At what shear strain between [110] and [001] does the mean nearest-neighbour distance of LaB6 (Pm-3m) come to 1.850 Å, within 0.001 Å? Calculations with PET-OMat-S in UPET 0.3.1 answer this. The available settings are limited to 0, +1.5, +3 and +4.5 %.

The first run, at 0 %, gives 1.859 Å.
The first run already used a setting at one end of the range, and its result came out too high. That leaves only the settings on one side, so the next run uses +3 %, which gives 1.852 Å.
A linear estimate from the last two runs points to about +3.9 %. The nearest setting we can use is +4.5 %, and it gives 1.850 Å.
That is within the tolerance, so the search ends here.